# Crystals of space group P3m1 screened by formation energy

Target: a formation energy of −0.395 eV/atom ± 0.040 eV/atom. Candidates: 11 crystals of space group P3m1. Method: PBEsol, the unnamed code, one candidate per run. Earlier calculations give the following values of mean nearest-neighbour distance for the candidates.

| candidate | mean nearest-neighbour distance (Å) |
|---|---|
| Mg3Zn2GeO6 | 1.99 |
| Hg4TeSe3 | 2.68 |
| In3Sb2As | 2.74 |
| Zn5HgS6 | 2.33 |
| Nb2WCN2 | 2.19 |
| AlGaAsP | 2.39 |
| Ta2Si6Ge7C | 2.31 |
| Ga6AsP5 | 2.36 |
| Al3InN4 | 1.91 |
| AlNiRu | 2.50 |
| AlGaBi2 | 2.74 |

For crystals of space group P3m1, previous results show that the formation energy is mostly higher where the mean nearest-neighbour distance is larger. The next candidate is chosen with this in mind.

The calculation of Al3InN4, as first candidate, yields −1.018 eV/atom. Below target. Next: Nb2WCN2, larger mean nearest-neighbour distance (2.19 Å). Result: −0.895 eV/atom. This is too low, so a crystal with a larger mean nearest-neighbour distance is taken next: AlGaAsP, with 2.39 Å. It gives −0.422 eV/atom. The result matches the target of −0.395 eV/atom, so this crystal is the one looked for, found after three runs.